# Crystals of space group R3m: locating a crystal with a chosen maximum zone-centre phonon frequency without LO shift

Target: a maximum zone-centre phonon frequency without LO shift of 330.56 cm⁻¹, within 30.00 cm⁻¹. Candidates: 12 crystals of space group R3m. Method: PET-OMat-S in UPET 0.3.1, one candidate per run. We already know the mean atomic mass of all candidates. The table shows it.

| candidate | mean atomic mass (u) |
|---|---|
| Si4GeC5 | 25 |
| Mg2Zn2HgTe5 | 102 |
| LiZrS2 | 41 |
| CrCd2Pt2Ru | 128 |
| ScTaPd2Si2 | 82 |
| LiIn3Pt2 | 124 |
| Al2TeC | 48 |
| Si4PbC5 | 38 |
| CuGeTeS | 74 |
| Hg2PCl | 117 |
| Ti3TaCo8 | 66 |
| Si4SnC5 | 29 |

This trend holds for crystals of space group R3m in earlier results: a higher mean atomic mass mostly means a lower maximum zone-centre phonon frequency without LO shift. It guides the next choice.

The search begins with Mg2Zn2HgTe5, which gives 273.00 cm⁻¹.

Below the target, the search moves to a lower mean atomic mass and takes ScTaPd2Si2 (82 u). This gives 302.30 cm⁻¹.

The tolerance is met. The search is complete after two runs.